In this exercise, we search 12 crystals that contain germanium for one with a minimum direct gap of 1.80 eV, to within 0.10 eV. Each candidate is calculated separately with SCAN+rVV10 in VASP.

The table below lists the mean atomic mass of each candidate, which is already known.

```
candidate     structure  mean atomic mass (u)
GeS                P3m1                 52.34
TiPtGe     half-Heusler                105.19
GeSe2             I-42d                 76.86
TaIrGe     half-Heusler                148.60
GeF3              Fm-3m                 32.41
Mg2TiGeO6          C2/m                 26.51
GeSe               P3m1                 75.80
AlGeP              P3m1                 43.53
Mg2GeSnO6          C2/m                 33.59
Mg2SiGeO6          C2/m                 24.53
In2Ge2O7           C2/m                 44.26
CdGeP2            I-42d                 61.75
```

For crystals that contain germanium, a higher mean atomic mass mostly goes with a smaller minimum direct gap, according to earlier results. This helps us decide which candidate to try.

For TiPtGe, our first candidate, the calculation gives 2.06 eV. Too high. Next is TaIrGe, whose mean atomic mass is higher, at 148.60 u. Its result is 1.87 eV. The result is within the tolerance, and this crystal is the one the search was after.